Calculations with LDA in CP2K 2026.2 are used to determine the share of In replaced by Sc at which Al2GaInP4 (Pm) has a volume per atom of 21.054 Å³, within 0.004 Å³. Calculations are available only at 0, 33.3, 66.7 and 100 %, so the question can be answered only for these settings.

The search begins at 100 %, where the result is 21.142 Å³. Because the opening run at the extreme end of the range already produced a value above the target, the search could move in one direction only. At 33.3 % the result was 21.077 Å³.

A straight line through the last two runs reaches the target at about 10 %. The nearest available setting is 0 %, which gives 21.056 Å³. With this value inside the tolerance, no further runs are needed.